Finding the biaxial strain in the (0001) plane at which Sb2TeSeS (R3m) reaches a chosen volume per atom

Our question concerns Sb2TeSeS (R3m): for which biaxial strain in the (0001) plane is its volume per atom equal to 27.534 Å³, within a tolerance of 0.030 Å³? We answer it by calculation, using VASP with r2SCAN+rVV10. The calculations can be carried out only at the following settings: -2.25, -1.5, -0.75 and 0 %.

To begin with, we try 0 %, and the result is 27.927 Å³.

The current value is too high. From physics we expect the following: stretching a crystal usually gives it more volume. Following this, we continue with -0.75 % and obtain 27.728 Å³.

A linear estimate from the last two runs places the target near -1.48 %. The closest setting we can use is -1.5 %, and there the result is 27.521 Å³.

This lies within the tolerance, and we stop the search at this point.

For reference, every run from the preceding steps is collected in the following table, in the order of execution.

| strain (%) | volume per atom (Å³) |
|---|---|
| 0 | 27.927 |
| -0.75 | 27.728 |
| -1.5 | 27.521 |